# Finding the share of As replaced by P that gives GaAlAs2 (Pmc2_1) a chosen mean nearest-neighbour distance

Here we search for the share of As replaced by P that gives GaAlAs2 (Pmc2_1) a mean nearest-neighbour distance of 2.45 Å, to within 0.01 Å. The calculations are done with PBEsol, using VASP. To answer this, we work with a short list of settings: 0, 25, 50, 75 and 100 %. No other settings can be used for the runs.

We begin at 100 %. This first run gives 2.36 Å. With 75 %, the next run gives 2.37 Å. We chose this setting because the first run, made at one end of the range, gave a value that was too low, which leaves only the settings on one side.

The last step went the right way but not far enough, so the next run is at 50 %, further on. It gives 2.38 Å. That step helped, but the target is still ahead. We continue in the same direction to 0 %, which gives 2.45 Å. We have reached 2.45 Å within the tolerance, and the search ends here.